The question is which of these 10 crystals of three elements has a density of 3.3 g/cm³, within 0.1 g/cm³. The density is calculated with PET-OMAD-S in UPET, one candidate at a time. The table below gives the known mean atomic mass of each candidate.

| candidate | structure | mean atomic mass (u) |
|---|---|---|
| Zr4AlSn | P-6m2 | 85.10 |
| Ti2CdSi | Pmmm | 59.06 |
| TiNiGe | half-Heusler | 59.73 |
| Zn3CdS4 | P3m1 | 54.60 |
| B4SbN3 | P3m1 | 25.88 |
| Sc3PbS4 | Pm-3m | 58.79 |
| Li8SO3 | Pm-3m | 11.30 |
| B4PN3 | P-43m | 14.53 |
| SiGe6Sn5 | P31m | 88.12 |
| V2WP3 | P-62c | 63.11 |

In earlier results for crystals of three elements, the mean atomic mass and the density mostly rise together. A higher mean atomic mass therefore points to a higher density, and that guides the choice.

The first candidate is SiGe6Sn5, with a density of 5.4 g/cm³. The last result lies above the target. Going to a lower mean atomic mass, the choice is Zn3CdS4 with 54.60 u, giving 4.4 g/cm³. A straight line through the last two results puts the target at a mean atomic mass of about 17.73 u. Of the remaining candidates, B4PN3 comes closest with 14.53 u, and it gives 3.3 g/cm³. After three runs, the target is met by B4PN3 with 3.3 g/cm³.